This study identifies, by calculation, the biaxial strain in the (100) plane required for the density of MnCdSe2 (Cm) to equal 5.199 g/cm³ within 0.008 g/cm³. All runs use PBEsol as implemented in GPAW 26.7.0. The settings considered here are limited to 0, +1, +2 and +3 %.

Starting at 0 %, we obtain 5.254 g/cm³.

The result to date is too high. It is established that stretching a crystal usually lowers its density, so the search continues with +1 %, for which a value of 5.202 g/cm³ is obtained. This value meets the target within the tolerance, and no further calculations are required.